### Si2GeSnO8 (Cmm2): band gap against strain along [100] under uniaxial stress

Runs with WC in GPAW 26.7.0 are used to find the strain along [100] under uniaxial stress at which Si2GeSnO8 (Cmm2) reaches a band gap of 2.067 eV. A deviation of up to 0.010 eV is accepted. The crystal structures were relaxed beforehand with PBEsol. Calculations can be done for 0, +1.2, +2.4 and +3.6 % and for no other setting.

The search begins with a run at 0 %, which gives 2.173 eV. The first run at an extreme setting gave a value that was too high. This leaves settings on one side only. We therefore try +2.4 %. The result is 2.029 eV. The target lies between the results at 0 % and +2.4 %. The next run is at +1.2 %, between the two. It gives 2.102 eV. Neither +1.2 % nor +2.4 % gives a result within the tolerance. Their results lie on either side of 2.067 eV. Of the two, +1.2 % comes closer, with 2.102 eV. A straight line through both results meets the target at about +1.8 %.

The runs appear below in the order in which they were carried out.

```
strain (%),band gap (eV)
0,2.173
2.4,2.029
1.2,2.102
```